# Search over biaxial strain in the (0001) plane for a target maximum zone-centre phonon frequency without LO shift of LaLuSO2 (P3m1)

For LaLuSO2 (P3m1), the biaxial strain in the (0001) plane is varied until the maximum zone-centre phonon frequency without LO shift comes to 671.12 cm⁻¹ within 0.50 cm⁻¹. Method: PBE, program: VASP. Only the settings -1.5, -0.75, 0, +0.75 and +1.5 % are available for calculation.

At 0 %, 673.07 cm⁻¹ is obtained.
Above target. To learn the direction, +1.5 % is tried next: 678.31 cm⁻¹.
A straight line through the last two runs reaches the target at about -0.56 %. The nearest available setting, -0.75 %, gives 670.79 cm⁻¹.
This falls within the tolerance, so no further settings were tried.